Calculations with HSEsol in VASP 6.6.1 are used to find the share of Sc replaced by Lu at which the band gap of YSc3O6 (R3) equals 5.66 eV within 0.06 eV. The structures used here had earlier been relaxed with PBEsol. The choice is limited to 0, 33.3, 66.7 and 100 %, since calculations are possible at these settings and at no others.

The first run, at 100 %, gives 5.52 eV. The search began at the limit of the available settings, and the result there was too low. With only one direction left open, the next run took 33.3 % and returned 6.01 eV. A linear estimate puts the target at roughly 81 %, so the next run is at 66.7 %, the closest setting. It gives 5.83 eV. The search ends without a match. The target of 5.66 eV lies between the results for 66.7 % and 100 %, which are adjacent settings, yet both miss the tolerance. Of the two, 100 % comes closest with 5.52 eV. Linear interpolation puts the target near 85 %.